At what share of Cu replaced by Pd does the density of Cu3AsP (Pmm2) come to 6.30 g/cm³, within 0.09 g/cm³? To answer this, we carried out PET-OMAD-S calculations with UPET 0.3.1. The setting can take only the values 0, 16.7, 66.7, 83.3 and 100 %, and no other values were available for the calculations.

Starting at 83.3 %, we obtain 7.71 g/cm³. The value is above the target. Since one run alone cannot tell us which way to go, we tried 16.7 % next and obtained 6.54 g/cm³.

The linear estimate based on the last two runs is about 3 %. At 0 %, the nearest setting available, the result is 6.25 g/cm³. The result falls within the tolerance, which completes the search after three runs.

The following table gives the complete list of runs, kept in the order in which they were done.

```
share replaced (%)  density (g/cm³)
83.3                           7.71
16.7                           6.54
0                              6.25
```